At which share of Mg replaced by Cd does the distance to the site's neighbours of Mg10InAs (Amm2) reach 3.118 Å, within 0.002 Å? Calculations with PBEsol in VASP answer this. Values are available at 0, 3.33, 5 and 10 %. Other settings have no entries.

Run 1 is at 10 %. The result is 3.104 Å. The first result, from an end setting, was too low. Settings on one side are all that is left. We try 3.33 % next. The result is 3.123 Å. Drawing a straight line through the last two results puts the target near 5.1 %. The closest setting we can use is 5 %. The result is 3.117 Å. The result is within the tolerance, so no further run is needed.